The question here is at which strain along [100] under uniaxial stress the density of CsPbBrCl2 (P4/mmm) reaches 4.482 g/cm³, within 0.005 g/cm³. I answered it with PBEsol calculations in Quantum ESPRESSO. We were limited to runs at -3, -2, -1 and 0 %.

The first calculation is at 0 %. The result is 4.385 g/cm³. So far the result is too low. Since stretching a crystal usually lowers its density, the next setting should be −1 %. The run with −1 % gives 4.418 g/cm³. I drew a straight line through the last two results. It meets the target at about −2.9 %. The nearest setting is −3 %, which gives 4.485 g/cm³. The result matches 4.482 g/cm³ within the tolerance. So the search stops after three runs.